I have 15 crystals that contain lutetium to choose from and want one with a formation energy of -1.9752 eV/atom, within 0.0900 eV/atom. The formation energy is calculated with r2SCAN in the unnamed plane-wave code, candidate by candidate. For each candidate, the volume per atom is known from earlier calculations and is given here.

| candidate | structure | volume per atom (Å³) |
|---|---|---|
| LuAlO3 | R-3c | 9.87 |
| LuGa3O6 | R3 | 10.52 |
| LuYAl2O6 | P4/mmm | 9.87 |
| LaLuNb2S8 | I-4 | 23.58 |
| Lu2MgHfO6 | R3 | 12.42 |
| LuNbGe2O8 | I-4m2 | 11.69 |
| LuAlO3 | R32 | 10.97 |
| LuYSc2O6 | P4/mmm | 12.56 |
| Lu3ZrS4 | Pm-3m | 18.93 |
| LuAl3 | Cu3Au type | 17.98 |
| LuAl2GaO6 | P4/mmm | 9.63 |
| LuAgSeS | I4_1md | 22.32 |
| LuVO4 | I4_1/amd | 12.75 |
| Ba3Lu2O6 | I4/mmm | 17.98 |
| Lu4Se3S | Pm-3m | 21.35 |

Among crystals that contain lutetium, a larger volume per atom mostly goes with a higher formation energy, as earlier results show. This tells me which candidate to try.

My first calculation is for LuVO4, and it gives -3.2530 eV/atom.

The result lies below the target. Next I take Lu3ZrS4, with a larger volume per atom of 18.93 Å³, and obtain -1.9613 eV/atom.

This is the crystal I was looking for, so the search ends here.